The question: at which biaxial strain in the (11-20) plane does the volume per atom of NbGaC2 (P6_3mc) reach 13.50 Å³, within 0.03 Å³? Calculations with PBEsol in GPAW 26.7.0 answer it. Only the settings -1.5, 0, +1.5 and +3 % are open to us.

The search starts at 0 %, which gives 13.28 Å³.

At this point the value is too low. A known fact helps here: stretching a crystal usually gives it more volume. It points the search toward +3 %. The value for +3 % is 13.74 Å³.

A linear estimate from the last two runs points to about +1.4 %. The closest setting we can use is +1.5 %. The result there is 13.50 Å³.

That result is close enough to the target of 13.50 Å³. The search stops here.

The runs above are summarized in the table below. They appear in the order in which they were made.

| strain (%) | volume per atom (Å³) |
|---|---|
| 0 | 13.28 |
| 3 | 13.74 |
| 1.5 | 13.50 |